## Which crystal to pick among films that contain zinc for a target ionisation energy

We looked for a crystal among 15 films that contain zinc whose ionisation energy is 5.2 eV, within 0.1 eV, calculating one candidate at a time using PW91 in GPAW. The geometries used here come from an earlier relaxation with PBE, not with the method that produced the tabulated values.

For reference, here is the band gap of every candidate, taken from previous calculations.

```
candidate          crystal structure    film  band gap (eV)
MgZnCd2Te4(010)                   Cm  11.5 Å          1.570
Zn3SO2(110)                   Cmc2_1  15.5 Å          1.549
Zn2TeSe(11-20)                   R3m   8.4 Å          1.653
ZnCd2SeS2(010)                  Imm2   8.3 Å          1.492
CdZnS2(10-10)                 P6_3mc  10.4 Å          1.209
ZnTe(10-10)                 wurtzite  15.1 Å          1.432
ZnCd2Te3(11-20)                 P3m1   9.2 Å          1.435
ZnCdSeS(11-20)                  P3m1   6.2 Å          2.041
MgZnSe2(11-20)                  P3m1   8.3 Å          2.351
K4ZnP2(11-20)                   R-3m  14.2 Å          0.456
ZnF2(001)                     rutile   7.9 Å          3.520
MgZnTe2(11-20)                  P3m1  13.4 Å          1.902
ZnCd3Te2Se2(010)                  Cm  11.1 Å          1.282
ZnSiP2(110)                    I-42d   5.7 Å          0.349
MgZn3Se2S2(11-20)               P3m1   8.0 Å          2.323
```

Earlier data on films that contain zinc point the way here. Those with a larger band gap mostly show a higher ionisation energy.

The search begins with Zn2TeSe(11-20), which gives 5.5 eV.

Too high, so we looked for a smaller band gap. The choice is ZnTe(10-10), whose band gap is 1.432 eV, and the result is 5.3 eV.

The search is finished: this is the crystal that was sought, found after two runs.